At what biaxial strain in the (110) plane does the electron mean free path at 300 K of MoSi2 (I4/mmm) come to 31.48 nm, within 0.30 nm? I answered this with PBEsol calculations in the unnamed code. It should be said that runs could only be carried out at 0, +0.75, +1.5 and +2.25 %, and no intermediate settings were considered.

At 0 %, the first calculation gives 37.95 nm. The first run used the setting at one end of the available range, and the value it gave was too high. This meant that only the settings on one side of it were left to try, so the next run used +1.5 %, which gave 33.60 nm. A straight line through the last two runs reaches the target at about +2.23 %. The nearest available setting is +2.25 %, which gives 31.33 nm. The result is within the tolerance of the target, so the search finished after three runs.